We search for the biaxial strain in the (001) plane that brings the density of Sr2CuO3 (Immm) to 5.538 g/cm³ within 0.008 g/cm³, using PBEsol in VASP. Runs are available at 0, +0.5, +1 and +1.5 % and at no other setting.

At +1 %, the first calculation yields 5.484 g/cm³.

The value so far is too low. Since stretching a crystal usually lowers its density, the search moves to +0.5 %, which gives 5.522 g/cm³.

The change points the right way but falls short. We go on to 0 % and obtain 5.561 g/cm³.

Between 0 % and +0.5 %, two adjacent settings, the result passes through 5.538 g/cm³. Neither setting comes within the tolerance, and the search ends here. +0.5 % lies closest with 5.522 g/cm³. A straight line through both results meets the target at about +0.29 %.